Among 10 crystals of space group P2_1/c, one with a band gap of 1.369 eV, within 0.100 eV, is to be found. Candidates are calculated one at a time with PBEsol in GPAW 26.7.0. Known formation energy of the candidates, from previous calculations:

| candidate | formation energy (eV/atom) |
|---|---|
| BaSnO2 | -2.06 |
| NiIrGe2 | -0.37 |
| Cu2BiS3 | -0.23 |
| Pt2SiGe | -0.61 |
| RbBSe3 | -0.55 |
| TiSnO4 | -2.28 |
| HfSnO4 | -2.61 |
| ScTaO4 | -3.22 |
| AgIrTe4 | -0.18 |
| HfZn2SnO6 | -2.09 |

Previous results for crystals of space group P2_1/c indicate that a higher formation energy mostly comes with a smaller band gap. Candidates were chosen with this in mind.

1. For ScTaO4, taken first, the band gap is 2.612 eV.
2. Since the last value exceeds the target, a candidate with a higher formation energy is chosen. BaSnO2 (-2.06 eV/atom) gives 1.409 eV.

With this, a crystal matching the target of 1.369 eV is identified. The search ends here.